At which share of Te replaced by Se does the lattice parameter a of Zn3CdTe4 (P-43m) reach 6.1607 Å, within 0.0200 Å? I answer this with PBEsol calculations in GPAW 26.7.0. Calculations can be run at 0, 25, 50, 75 and 100 %, but not at values in between or beyond these.

At 100 %, the first calculation yields 5.7439 Å. Run one was made at the extreme setting and fell short of the target. With the remaining settings all on one side, 50 % came next. Its result was 5.9546 Å. A linear estimate from the last two runs puts the target near 1 %, so I run at 0 %, the closest setting available. It gives 6.1609 Å. With that, the target is met and no further runs are needed.

Below is the full list of runs described above, from first to last.

\begin{tabular}{lr}
\hline
share replaced (\%) & a (Å) \\
\hline
100 & 5.7439 \\
50 & 5.9546 \\
0 & 6.1609 \\
\hline
\end{tabular}